At which biaxial strain in its plane does the minimum direct gap of In4TeS3 (single layer) come to 2.607 eV, to within 0.010 eV? Calculations with HSEsol in VASP 6.6.1 are used to find out. The crystal structures had been relaxed with PBE before these calculations. Runs are limited to 0, +1, +2 and +3 %.

At 0 %, the calculated value is 2.695 eV. Starting from an end setting gave a result that is too high. The search therefore proceeds in the one direction left open, to +2 %, where the result is 2.516 eV.

A linear estimate from the last two points puts the target near +1.0 %. The run at +1 %, the closest available setting, gives 2.606 eV. The deviation from the target is within the tolerance, which ends the search.